Matching a prescribed maximum zone-centre phonon frequency without LO shift within a set of crystals that contain selenium

We seek, among 9 crystals that contain selenium, a crystal whose maximum zone-centre phonon frequency without LO shift equals 333.20 cm⁻¹ to within 3.00 cm⁻¹. Each candidate is computed in turn with LDA in SIESTA.

Previously calculated values of the mean nearest-neighbour distance for all candidates are collected in the table that follows.

```
candidate,structure,mean nearest-neighbour distance (Å)
GeTeSe,P3m1,2.696
Hg4TeSe2S,P3m1,2.619
MoSeO6,P4/mmm,1.877
Cd4TeSe2S,P3m1,2.593
Zn2SeS,P3m1,2.345
Mg3Te2Se,Imm2,2.644
ZrHfSe4,P-3m1,2.659
Zn4Te2SeS,P-42m,2.405
Zn4TeSe2S,P3m1,2.414
```

The choice of candidates relies on a trend from earlier results for crystals that contain selenium: a larger mean nearest-neighbour distance mostly goes with a lower maximum zone-centre phonon frequency without LO shift. The first candidate, Hg4TeSe2S, gives a maximum zone-centre phonon frequency without LO shift of 275.12 cm⁻¹. A smaller mean nearest-neighbour distance is needed, and Cd4TeSe2S (2.593 Å) is calculated next, returning 286.83 cm⁻¹. Since the value is too low, Zn4TeSe2S is tried next, having a smaller mean nearest-neighbour distance of 2.414 Å. It yields 334.50 cm⁻¹. Since this agrees with the target of 333.20 cm⁻¹, the search ends with this crystal.